Which of 13 crystals of space group R-3m that contain sulfur has a band gap of 2.042 eV, to within 0.200 eV? To answer this, the band gap is calculated for one candidate at a time, with SCAN in VASP. The geometries were not relaxed with the method used here but beforehand with PBEsol. The candidates, with their known mean atomic mass, are listed in the following table.

```
candidate,mean atomic mass (u)
Cs2CdS2O6,48.94
Cs2ZnS2O6,44.66
Sr2TeS,83.72
CdPbS2,95.93
Rh3Pb2S2,112.46
Mn2TeS,67.38
ScTlS2,78.36
Cd2TeS,96.12
TiSn3S8,55.04
Cs2HgS2O6,56.96
LuTlS2,110.87
Pd3Pb2S2,113.97
Hg2SeS,128.05
```

Since earlier results for crystals of space group R-3m that contain sulfur show the band gap mostly to be smaller when the mean atomic mass is higher, the candidates are chosen with this in mind.

We start with CdPbS2. Its band gap is 1.055 eV. Since the value falls short of the target, the next candidate should have a lower mean atomic mass. This is ScTlS2, at 78.36 u, which yields 0.957 eV. Contrary to the rule of thumb, ScTlS2 takes us further from the target. Clearly mean atomic mass is not the only factor, and we continue. Since the value falls short of the target, the next candidate should have a lower mean atomic mass. This is Cs2HgS2O6, at 56.96 u, which yields 2.036 eV. This crystal meets the requirement, and the search is complete.